We want to find, among 12 crystals that contain chlorine, a crystal with a mean nearest-neighbour distance of 2.565 Å, allowing 0.020 Å either way. The mean nearest-neighbour distance is calculated one candidate after another with r2SCAN in VASP 6.6.1. The mean atomic mass is already known for every candidate and is listed in the table below.

```
candidate               mean atomic mass (u)
CsClO4 (F-43m)                         38.73
Bi4Se4I3Cl (Pm)                       130.66
Mg2PCl (P-6m2)                         28.76
BaCl2 (Pnma)                           69.41
Rb2YAgCl6 (Fm-3m)                      58.04
Cs2SnBr2Cl4 (I4/mmm)                   76.24
LiAuCl2 (R-3m)                         68.70
Li6VBr7Cl (I4mm)                       45.82
Cs2SnPbBr2Cl4 (I4/mmm)                 89.33
InAgAsCl (P3m1)                        83.27
CaCl2 (Pbcn)                           36.99
Sn2Pb2P2BrCl (P2/m)                   103.64
```

Earlier results for crystals that contain chlorine show that those with a higher mean atomic mass mostly have a larger mean nearest-neighbour distance, and we use this to guide the choice among the candidates.

1. The search opens with CsClO4, whose mean nearest-neighbour distance is 1.760 Å.
2. That falls short, so we pick a candidate with a higher mean atomic mass, namely Sn2Pb2P2BrCl (103.64 u), which yields 2.915 Å.
3. If the last two results are joined by a straight line, the target falls at a mean atomic mass of about 83.97 u. The remaining candidate closest to this is InAgAsCl, with 83.27 u, and we find 2.554 Å.

This is the crystal we were looking for, and it took three runs to find it.